The density of crystals that contain tungsten: a screening for a specified value

From a set of 10 crystals that contain tungsten, a crystal with a density of 9.0 g/cm³, within 0.4 g/cm³, is to be found. For this, MACE-MPA-0 calculations in MACE are carried out on one candidate after another. For all candidates, the mean atomic mass is available beforehand, as listed below.

| candidate | structure | mean atomic mass (u) |
|---|---|---|
| TiW2Si2C5 | R3m | 53 |
| WMo2O9 | Cmmm | 43 |
| WMo3N4 | C2/m | 66 |
| Zr4HfWN6 | Pm | 68 |
| HfTi2WO8 | Cm | 49 |
| ZrWSiC | R3m | 79 |
| Ta3W4 | I4mm | 183 |
| W4MoN5 | P-6m2 | 90 |
| TiTaAl9W | Fmm2 | 55 |
| W2MoS9 | Cmmm | 63 |

Among crystals that contain tungsten, earlier results indicate that a higher mean atomic mass mostly goes with a higher density. The search uses this as a guide.

The first candidate is W4MoN5, with a calculated density of 15.2 g/cm³.

This is above the target, so a crystal with a lower mean atomic mass is taken next. The choice is HfTi2WO8, whose mean atomic mass is 49 u, and it gives 6.0 g/cm³.

The straight line defined by the two most recent results reaches the target at a mean atomic mass near 62 u. Accordingly, W2MoS9 is calculated next, its mean atomic mass of 63 u being the closest among those left. The result is 3.9 g/cm³.

Against the expected tendency, W2MoS9 takes the result further from the target. The mean atomic mass evidently does not determine the outcome alone, and the search goes on. To bring the result up, a candidate with a higher mean atomic mass is needed. The next calculation is for ZrWSiC, with a mean atomic mass of 79 u, and gives 9.2 g/cm³.

With this result inside the tolerance, the search identifies this crystal as the one sought.